**Choice of strain along [11-20] under uniaxial stress to reach a specified minimum direct gap for YHSe (P-6m2)**

Using VASP 6.6.1 with optB86b-vdW, a series of runs is made to locate the strain along [11-20] under uniaxial stress at which the minimum direct gap of YHSe (P-6m2) matches 1.90 eV to within 0.01 eV. It should be borne in mind that the workflow permits runs at 0, +0.8, +1.6 and +2.4 % alone.

At 0 %, the starting point, the result is 1.95 eV. The first run was made at one end of the range of settings, and its value came out too high. Only settings on one side of it therefore remain, so +1.6 % was run next, giving 1.84 eV.

Fitting a straight line to the last two results puts the target at roughly +0.73 %. The closest setting that can be used is +0.8 %, and it gives 1.90 eV. The target is reached to within tolerance, and the search ends.